We wish to determine the pressure that brings the mean nearest-neighbour distance of NiPtSi (half-Heusler) to 2.39 Å, to within 0.01 Å. The calculations are made in MACE 0.3.16 with MACE-MPA-0. The calculations can be carried out only at the following settings: 0, 2.5, 5 and 10 GPa.

To begin with, we try 0 GPa, and the result is 2.43 Å. Our result is too high, and we use what is known to decide the next step. As pressure usually brings the atoms closer together, the appropriate setting is 2.5 GPa. With it we obtain 2.42 Å. Assuming a straight line through the two most recent points, we expect the target at about 10.0 GPa. The run at 10 GPa, the nearest available setting, gives 2.39 Å. With 2.39 Å at 10 GPa, the target has been met. We needed three runs altogether.